Calculations with RPBE+D3 in GPAW are used to locate the strain along the line at right angles to a shortest lattice vector under uniaxial stress at which the film height of BiSbTe2Se (single layer) equals 7.168 Å to within 0.004 Å. Runs are available only at 0, +0.8, +1.6 and +3.2 %.

The search starts at 0 %, where the value is 7.209 Å.

A run at one limit of the range gave a value that is too high. The search can only move inward from there. Next comes +1.6 %, with a result of 7.165 Å. This is within the tolerance, and the search ends.